# Selecting from crystals of space group Cccm by their formation energies

The target is a formation energy of -1.69 eV/atom, with a tolerance of 0.05 eV/atom, and the candidates are 12 crystals of space group Cccm. Their formation energy is calculated one by one with PBEsol in VASP 6.6.1. The mean nearest-neighbour distance of each candidate, known from earlier calculations, is listed in the table below.

| candidate | mean nearest-neighbour distance (Å) |
|---|---|
| Al4AuPt | 2.638 |
| Al4CuAu | 2.587 |
| Al4AgAu | 2.656 |
| HfFeNiSi2 | 2.341 |
| CuS | 2.268 |
| YSc2AlN4 | 2.190 |
| Ga2PbTe4 | 2.737 |
| Al4AuPd | 2.635 |
| YSc2InN4 | 2.260 |
| HfCoNiSi2 | 2.347 |
| LiAl4Au | 2.599 |
| In3Ni2Au | 2.653 |

Among crystals of space group Cccm, earlier results show that those with a larger mean nearest-neighbour distance mostly also have a higher formation energy. This trend guided the choice of candidates. Starting with Al4AuPt, the calculated formation energy is -0.48 eV/atom. With the result too high, YSc2AlN4 is chosen next for its smaller mean nearest-neighbour distance of 2.190 Å. It gives -1.67 eV/atom. With this result the search is complete: this crystal is the one that was looked for, and it took two runs to find it.